### Pressure as a control parameter for the lattice parameter b of Zn3FeC4 (Immm)

We want to find the pressure at which Zn3FeC4 (Immm) has a lattice parameter b of 4.3069 Å, to within 0.0040 Å. The calculations are done with PBE in SIESTA. Keep in mind that calculations are possible at 0, 4, 8 and 12 GPa and at no other settings.

Run 1 is made at 0 GPa. Result: 4.3360 Å. Known from physics: pressure usually shortens the lattice parameters. With the current value too high, the search moves to 8 GPa and obtains 4.2822 Å. The last two runs, joined by a straight line, point to roughly 4.3 GPa. At 4 GPa, the nearest setting available, the result is 4.3080 Å. The result is within the tolerance, which completes the search. In total we made three runs.